Selection of a crystal with a target minimum direct gap from crystals of three elements

The question is which of 15 crystals of three elements has a minimum direct gap of 5.0 eV, within 0.2 eV. Candidates were calculated one after another with PBE using VASP. The structures used had been relaxed beforehand with LDA.

The following table gives the known mean atomic mass of every candidate.

| candidate | mean atomic mass (u) |
|---|---|
| VInO4 (Cmcm) | 38.29 |
| Zr3HfO8 (P-4m2) | 48.35 |
| GaAlSb2 (R3m) | 85.06 |
| Zr3HfS8 (P-4m2) | 59.05 |
| Ca3W2O9 (R-3c) | 45.14 |
| Sc3GaO6 (R3) | 30.06 |
| ScAlO3 (R3c) | 23.99 |
| Li2LuCl5 (I4/m) | 45.76 |
| MnCr2O4 (I4_1md) | 31.85 |
| Sr3W2O9 (R-3c) | 55.32 |
| KGe3P3 (Pmc2_1) | 49.99 |
| Ta3SbO10 (Pmm2) | 58.90 |
| ScInN2 (Pmmn) | 46.95 |
| AlIn2Sb3 (P3m1) | 103.65 |
| In2Si2O7 (C2/m) | 36.16 |

Among crystals of three elements, a higher mean atomic mass has been found in earlier results to go mostly with a smaller minimum direct gap, and the choice of candidates was guided accordingly.

1. The calculation for ScInN2, taken first, gave 2.0 eV.
2. As the value fell short of the target, Sc3GaO6, whose mean atomic mass is lower at 30.06 u, was calculated next and gave 4.6 eV.
3. According to a linear estimate, a mean atomic mass of about 27.46 u is required. The nearest candidate left is ScAlO3, at 23.99 u, which gave 5.0 eV.

The search was accordingly concluded, this crystal being the one that was looked for.